Find which of 11 single layers has an electron affinity within 0.10 eV of 2.91 eV. Each candidate is calculated in turn, using PBEsol in GPAW.

The following table lists the band gap for each candidate, taken from earlier calculations.

```
candidate    band gap (eV)
HgBiSeS2             0.730
Sc2PbTe4             0.730
CaI2                 3.759
Zr8TeSe3S12          0.439
HfSn3Se3S5           0.368
GaBiS3               1.286
CdBr2                3.323
CrFeBr6              0.453
TiGeO3               1.714
Bi2BrClO2            2.485
Ge4TeSe3             0.800
```

Earlier results for single layers show that those with a larger band gap mostly have a smaller electron affinity. This guides the choice. We begin with TiGeO3, which gives 3.98 eV. Since the value exceeds the target, we choose a larger band gap: Bi2BrClO2 (2.485 eV), which gives 4.72 eV. Contrary to the rule of thumb, Bi2BrClO2 took the result further from the target. The band gap alone does not decide the matter, and we go on. Since the value exceeds the target, we choose a larger band gap: CaI2 (3.759 eV), which gives 2.92 eV. That matches the target within the tolerance, and the search is complete after three runs.